The search covers 11 crystals of space group Cm that contain arsenic. Target: a density of 4.4 g/cm³, within 0.1 g/cm³. Each candidate is calculated in turn, with PBEsol in GPAW 26.7.0. The table below gives the known mean atomic mass of each candidate.

| candidate | mean atomic mass (u) |
|---|---|
| Cs4Si2AsP3 | 76 |
| GaAlAs2 | 62 |
| Ca2Si2As3Br3 | 60 |
| Al3Ga3Sb4As2 | 77 |
| In7As3P4 | 82 |
| Al2Ga3Sb4As | 83 |
| Al4Ga2Sb3As3 | 70 |
| Nb2AsP | 73 |
| Al2GaAs3 | 58 |
| Al5AsP4 | 33 |
| Al4SbAs2P | 51 |

Earlier results cover crystals of space group Cm that contain arsenic. In these, the density is mostly higher where the mean atomic mass is higher. The search uses this as a guide. First up: Al5AsP4, with a calculated density of 2.6 g/cm³. Too low. Al2GaAs3, with a higher mean atomic mass of 58 u, comes next. It yields 4.2 g/cm³. That is too low. The next candidate has a higher mean atomic mass: Ca2Si2As3Br3, at 60 u. It gives 3.7 g/cm³. Ca2Si2As3Br3 breaks the rule of thumb. Its result lies further from the target. So the mean atomic mass is not all that counts. Since the result falls short of the target, the search turns to Al4Ga2Sb3As3, whose mean atomic mass is higher, at 70 u. Its result is 4.5 g/cm³. The result matches 4.4 g/cm³. This crystal is the answer.